Which of 13 crystals of four elements has a minimum direct gap of 1.618 eV, within 0.100 eV? I calculate the minimum direct gap one candidate at a time with PBE in VASP 6.6.1.

I start from the formation energies of the candidates, which earlier calculations provide:

\begin{tabular}{lrr}
\hline
candidate & structure & formation energy (eV/atom) \\
\hline
LaLuSc2O6 & P4/mmm & -3.1375 \\
MgHfZnSe4 & C2/m & -0.9804 \\
TiSnS2O2 & Cmmm & -1.3280 \\
Sn2Pb3Te3Se2 & I4mm & -0.3970 \\
NaLiSiH6 & F-43m & -0.0823 \\
LaLuNb2O8 & C2 & -3.1914 \\
NaCuBrCl & R3m & -0.9397 \\
HfGe2SnO8 & P-4m2 & -1.8515 \\
TaCd2BiO6 & R-3 & -1.7148 \\
TaNbCu2S6 & Pmc2\_1 & -0.7596 \\
HgPb3Se2S2 & Cm & -0.3668 \\
Sc3AlGa2N6 & P3m1 & -1.1471 \\
YBiTeO2 & I4mm & -1.9327 \\
\hline
\end{tabular}

Earlier results for crystals of four elements show that those with a higher formation energy mostly have a smaller minimum direct gap. I use this to guide the choice.

My first run is for TiSnS2O2. The minimum direct gap is 0.562 eV.

Too low. I pick HfGe2SnO8, with a lower formation energy of -1.8515 eV/atom, and get 0.809 eV.

Since the value falls short, I move to a lower formation energy and choose LaLuSc2O6 (-3.1375 eV/atom). The result is 2.731 eV.

That is too high, so I turn to a crystal with a higher formation energy: YBiTeO2, at -1.9327 eV/atom. It gives 1.369 eV.

The search closes without a hit. Aiming at 1.618 eV, I expected the wanted formation energy to fall between -3.1375 eV/atom and -1.9327 eV/atom, following the results so far and the search rule. No candidate left untried falls in that range. My closest result was 1.369 eV, for YBiTeO2.